We want the lattice parameter a of Si (diamond) at 5.55 Å, within 0.01 Å, and need the share of Si replaced by Ge that gets us there. Method: PBEsol, program: the unnamed code. The available settings are limited to 0, 12.5, 50, 87.5 and 100 %, and the answer must be sought among these.

We started at 87.5 % and got 5.64 Å. That is too high, and one run doesn't show which way to go, so we tried 50 % next. It gives 5.54 Å. That matches 5.55 Å within the tolerance. Search finished.